## Finding the biaxial strain in the (100) plane that gives Ti2CoCu (P4/mmm) the wanted density

Our goal here: a density of 6.445 g/cm³ for Ti2CoCu (P4/mmm), within 0.007 g/cm³, by choosing the right biaxial strain in the (100) plane. All runs are done with PBE in VASP. Calculations are limited to this set: -2, -1, 0, +1 and +2 %.

At +1 %, our first calculation gives 6.480 g/cm³.
The result so far is too high. Since stretching a crystal usually lowers its density, the next run uses +2 %, which gives 6.447 g/cm³.
That falls within the tolerance, so the search is finished.